At which share of Au replaced by Ag does the formation energy of CuAu5Sn6 (R-3) reach -0.03 eV/atom, within 0.01 eV/atom? This is answered with r2SCAN calculations in the unnamed code. The accessible settings are limited to 0, 20, 60, 80 and 100 %, and no intermediate values can be run.

The first run, at 100 %, gives 0.09 eV/atom. With the first run at the end of the available range and its result too high, all remaining candidates lie on one side. 80 % is tried next and gives 0.06 eV/atom. Next, a linear estimate through the last two runs gives about 20 %, so the run is made at 20 %, the nearest available. It gives -0.07 eV/atom. The target lies between the results at 20 % and 80 %, so the next run is at 60 %, between the two. It gives -0.01 eV/atom. Since 20 % and 60 % are adjacent settings whose results enclose the target of -0.03 eV/atom, no further setting can be tried, and neither result is within the tolerance. The closest value is -0.01 eV/atom, from 60 %. By linear interpolation, the target would be reached at about 47 %.